Here we search among crystals. There are 14 crystals that contain oxygen to choose from. We want a minimum direct gap of 1.085 eV (within 0.100 eV). Each calculation uses the unnamed code with PBEsol and covers one candidate. From earlier calculations, we have the following values of formation energy.

```
candidate           formation energy (eV/atom)
GeSnO4 (I4_1md)                        -1.6989
YTaO4 (C2/c)                           -3.3379
ScGa2InO6 (P-3m1)                      -2.2831
CaHf2PbO6 (P4/mmm)                     -2.8910
Ga2O3 (R-3)                            -1.8633
LuTa4AgO12 (P-1)                       -2.7470
MgHfO3 (P4mm)                          -2.8698
ZrO2 (P2_1/c)                          -3.5243
ZrO2 (P4_2/mnm)                        -3.4485
NbTlO4 (P2/c)                          -1.8973
MgZn6CdO8 (Cm)                         -1.5480
Rb3NbO8 (I-42m)                        -1.4578
LiTaTeO6 (Imma)                        -1.8834
Si2SnO6 (C222)                         -2.3148
```

Among crystals that contain oxygen, a higher formation energy mostly goes with a smaller minimum direct gap. This guides our choice. Candidate one is MgZn6CdO8, with a result of 0.766 eV. To bring the value up, the next candidate has a lower formation energy: Ga2O3 (-1.8633 eV/atom). The result is 2.920 eV. Fit a straight line to the last two points. The target falls at a formation energy of roughly -1.5947 eV/atom. We pick GeSnO4 (-1.6989 eV/atom), the nearest one left. We get 1.057 eV. This crystal meets the target, 1.085 eV, and we stop after three runs.